Matching a wanted mean nearest-neighbour distance across crystals that contain germanium

We search 13 crystals that contain germanium for a mean nearest-neighbour distance of 2.918 Å, allowing 0.030 Å. One candidate at a time is calculated with LDA in SIESTA. The following table gives the known mean atomic mass for every candidate.

```json
[
  {"candidate": "NbSi4Ge4C (R3m)", "mean atomic mass (u)": 50.8},
  {"candidate": "Ge2Sn5Pb3 (R3m)", "mean atomic mass (u)": 136.0},
  {"candidate": "GeSnTeSe (Pm)", "mean atomic mass (u)": 99.5},
  {"candidate": "GeSnBi4Te8 (C2/m)", "mean atomic mass (u)": 146.3},
  {"candidate": "Ni2Pd4Ge3 (Amm2)", "mean atomic mass (u)": 84.6},
  {"candidate": "Ge3Sn4Pb (P3m1)", "mean atomic mass (u)": 112.5},
  {"candidate": "Ni2PtSi4Ge (P2/m)", "mean atomic mass (u)": 62.2},
  {"candidate": "Si4GeC (C222_1)", "mean atomic mass (u)": 32.8},
  {"candidate": "ZrSi2GeSn2N8 (Pm)", "mean atomic mass (u)": 40.7},
  {"candidate": "NaGe2 (CdI2 type)", "mean atomic mass (u)": 56.1},
  {"candidate": "GePbP2 (P3m1)", "mean atomic mass (u)": 85.4},
  {"candidate": "GeSnSe4 (C2/m)", "mean atomic mass (u)": 84.5},
  {"candidate": "ZrSi6Ge3C4 (R3m)", "mean atomic mass (u)": 37.5}
]
```

Among crystals that contain germanium, a higher mean atomic mass mostly goes with a larger mean nearest-neighbour distance, as earlier results show. The search uses this to pick candidates.

Starting with GeSnSe4, the mean nearest-neighbour distance comes out as 2.629 Å.

This is too low, so the next candidate has a higher mean atomic mass: Ge3Sn4Pb, at 112.5 u. It gives 2.665 Å.

The result is too low. With a higher mean atomic mass of 136.0 u, Ge2Sn5Pb3 is next and gives 2.767 Å.

Below the target: the next choice is GeSnBi4Te8, with a higher mean atomic mass of 146.3 u, giving 3.044 Å.

Outcome of the search: no crystal found. The guiding rule, applied to the data collected, narrows the mean atomic mass of the wanted crystal to the range from 136.0 u to 146.3 u. No candidate left untried has a mean atomic mass inside it. Closest so far: GeSnBi4Te8, at 3.044 Å.